The minimum direct gap of 10 crystals that contain silicon is not yet known. One with 1.9 eV, within 0.1 eV, is wanted. They are calculated one at a time with PBEsol in VASP 6.6.1. Earlier calculations give the mean nearest-neighbour distance for each candidate. They are listed below.

| candidate | mean nearest-neighbour distance (Å) |
|---|---|
| ZnSiCS (P3m1) | 2.0319 |
| Si5SnC6 (R3) | 1.9055 |
| SiGeO4 (P2_12_12) | 1.8075 |
| Mg2Zn2SiGeO8 (Imm2) | 1.8213 |
| Si15Ge (P3m1) | 2.3537 |
| CaSiO3 (R-3c) | 1.7375 |
| TiSi2GeO8 (P3) | 1.6467 |
| Si3Sn3N8 (R3) | 1.8061 |
| HfSi4C5 (I-4) | 1.9153 |
| SiO2 (fluorite) | 1.9690 |

Among crystals that contain silicon, those with a larger mean nearest-neighbour distance mostly have a smaller minimum direct gap. Earlier results show this. The search uses it. The first calculation, for Si15Ge, gives 0.9 eV. Since this falls short of the target, the search moves to a smaller mean nearest-neighbour distance. SiO2 has 1.9690 Å and gives 1.9 eV. This crystal is the one sought. No further candidates need checking.